For Nb2C (Pnma), I searched for the strain along [010] under uniaxial stress that sets its mean nearest-neighbour distance to 2.165 Å, within 0.001 Å, using vdW-DF-cx in SIESTA 5.4.2. The settings available to me were limited to -1.6, -0.8, 0, +0.8 and +1.6 %.

The first calculation, at 0 %, comes out at 2.175 Å.

So far the value was too high. It is well established that stretching a crystal usually moves its atoms apart, so the next setting to try was -1.6 %, and it gave 2.164 Å.

That meets the target: at -1.6 %, the value is 2.164 Å, after two runs in total.

If I interpolate between my runs, the value should be exactly 2.165 Å near -1.455 %.